## Finding the biaxial strain in the (010) plane that gives Na6LiAgS4 (C2/m) a chosen strain normal to the plane

Calculations with PBEsol in VASP determine the biaxial strain in the (010) plane that brings the strain normal to the plane of Na6LiAgS4 (C2/m) to 1.91 % within 0.20 %. Only the settings -2, -1, +1 and +2 % are available for runs.

At +2 % the value is -1.83 %.

The value so far is too low. Since a crystal that is stretched in a plane usually gets thinner across it, the next setting is +1 %, which gives -0.93 %.

A straight line through the last two results points to about -2.2 %. The nearest setting, -2 %, gives 1.97 %.

The search is complete after three runs, as this result lies within tolerance.